This entry tracks a search over strain along [111] under uniaxial stress for ScIn3N4 (Pm-3m). The target is a volume per atom of 12.907 Å³ within 0.020 Å³, and each run uses PBE in VASP. Only -2.4, -1.2, 0, +1.2 and +2.4 % are available as settings for the runs.

Starting point 0 % yields 12.715 Å³. Result too low at this point. It is known that stretching a crystal usually gives it more volume. Following that, +1.2 % was tried and gave 12.807 Å³. Fitting a straight line to the last pair of runs points to about +2.5 %. At +2.4 %, the nearest setting on offer, the result is 12.902 Å³. That is within tolerance, so the search stops here.

For reference, here are the runs above in the sequence they were carried out.

| strain (%) | volume per atom (Å³) |
|---|---|
| 0 | 12.715 |
| 1.2 | 12.807 |
| 2.4 | 12.902 |